### The net spin moment per atom of crystals of space group P2/m and the search for a target value

Which of 8 crystals of space group P2/m has a net spin moment per atom of 0.51 μB, within 0.04 μB? The net spin moment per atom is calculated with WC in SIESTA, one candidate at a time. Geometries come from a prior relaxation with PBEsol.

Each candidate's density of states near the Fermi level is known from earlier calculations and appears in the following table.

\begin{tabular}{lr}
\hline
candidate & DOS within 0.2 eV of the Fermi level (states/eV per atom) \\
\hline
TiCr2MoN4 & 0.49 \\
Fe5CoNi4 & 0.75 \\
MnFeB8 & 0.20 \\
MnWB8 & 0.15 \\
MnCrB8 & 0.22 \\
MnMoB8 & 0.15 \\
Co2AgPd & 1.17 \\
CoCu & 0.86 \\
\hline
\end{tabular}

Among crystals of space group P2/m, a higher density of states near the Fermi level mostly goes with a larger net spin moment per atom, according to earlier results. The choice of candidate follows this.

First up is MnFeB8, with a result of 0.05 μB. The value falls short, so the next candidate has a higher density of states near the Fermi level: TiCr2MoN4 (0.49 states/eV per atom), giving 0.51 μB. It is therefore the crystal that was sought, and no further candidates need checking.